Searching films that contain gallium for a given ionisation energy

Problem: which of the 11 films that contain gallium has an ionisation energy of 4.9 eV, to within 0.1 eV? The ionisation energy is calculated with PBEsol in GPAW, one candidate at a time. All structures were first relaxed using r2SCAN.

From earlier calculations, the band gaps of the candidates are as follows.

```
candidate	crystal structure	film	band gap (eV)
Ga4Sb3As(010)	Cm	4.3 Å	1.147
GaInSbP(11-20)	P3m1	4.2 Å	1.398
AlGa2Sb2As(11-20)	P3m1	8.5 Å	0.824
Al2GaAsP2(010)	Imm2	7.8 Å	1.190
Al2Ga2AsP3(010)	Cm	3.9 Å	2.036
GaInAs2(11-20)	P3m1	8.3 Å	1.281
Ga3In2As5(010)	Cm	8.2 Å	1.076
GaAlAs2(100)	Pmn2_1	4.0 Å	1.816
AlGa2P3(100)	C2	11.6 Å	1.173
Ga3InSb2As2(11-20)	P3m1	10.7 Å	0.667
Ga2O3(100)	C2/m	6.0 Å	2.159
```

For films that contain gallium, earlier results show the ionisation energy is mostly higher where the band gap is larger. That points the way.

The first candidate is GaAlAs2(100). Its ionisation energy comes out at 5.4 eV.

The result is too high, so a crystal with a smaller band gap comes next: GaInAs2(11-20), with a band gap of 1.281 eV. It gives 5.1 eV.

From the last two results, a straight line places the target at about 0.924 eV in band gap. We take AlGa2Sb2As(11-20) (0.824 eV) and obtain 4.7 eV.

A linear estimate from the last two results gives a band gap of roughly 1.053 eV. The closest remaining candidate is Ga3In2As5(010), at 1.076 eV, which gives 4.9 eV.

That matches the target within the tolerance, and the search is complete after four runs.